# Finding the share of C replaced by Si at which C (diamond) reaches a given density

To find the share of C replaced by Si that gives C (diamond) a density of 3.545 g/cm³ within 0.060 g/cm³, I ran PET-OMAD-S calculations in UPET. Runs are possible only at 0, 25, 50, 87.5 and 100 %.

Starting at 100 % gives 2.325 g/cm³. With the first run at the limit of the range giving a value that was too low, every remaining setting lies on one side of it. Next in line was 50 %, which gave 3.218 g/cm³. From a straight line through the last two points, the target falls at about 32 %. At 25 %, the nearest setting, the result is 3.359 g/cm³. Since the last step helped but not enough, the next setting is 0 %, which gives 3.553 g/cm³. That is within the tolerance of the target, so the search ends here. An interpolation between the runs places exactly 3.545 g/cm³ at about 1.0 %.